## Finding the biaxial strain in the (110) plane at which InCuSe2 (I-42d) reaches a target volume per atom

To find the biaxial strain in the (110) plane that brings the volume per atom of InCuSe2 (I-42d) to 25.038 Å³ (tolerance 0.030 Å³), we ran a series of r2SCAN calculations in the unnamed plane-wave code. Only the settings 0, +0.8, +1.6 and +2.4 % are accessible in the present set of runs.

We started at 0 %, which gives 24.565 Å³.

At this stage the result was too low. It is known that stretching a crystal usually gives it more volume, so +1.6 % was chosen next, giving 25.025 Å³. With 25.025 Å³ at +1.6 %, the search ends after two runs.